For SnPbTeS (R3m), the biaxial strain in the (11-20) plane that gives a band gap of 0.37 eV, within 0.01 eV, is sought with r2SCAN calculations in VASP 6.6.1. Before these calculations, each structure was relaxed with PBE. Runs can be made at -1.2, 0, +1.2 and +2.4 % and at no other settings.

The search starts at 0 % and gets 0.43 eV.

The value exceeds the target, and the right direction is not yet clear. At -1.2 %, the result is 0.37 eV. That is close enough to 0.37 eV, within tolerance, so no further run is made.